For TiNiSi2 (P4/mmm), the mean nearest-neighbour distance depends on strain along [001] under uniaxial stress. The aim is a value of 2.6047 Å, within 0.0010 Å. The calculations are done with PBEsol in CP2K 2026.2. The settings at which a calculation may be performed are restricted to 0, +1, +2 and +3 %.

The first result is 2.5798 Å. It comes from the run at 0 %. So far the result was too low. It is known that stretching a crystal usually moves its atoms apart. That pointed to +2 % as the next setting. The run gave 2.5961 Å. The last two runs give a straight line. That line hits the target at roughly +3.1 %. So the next run is at +3 %. It yields 2.6046 Å. The value is close enough to the target. No further runs are needed.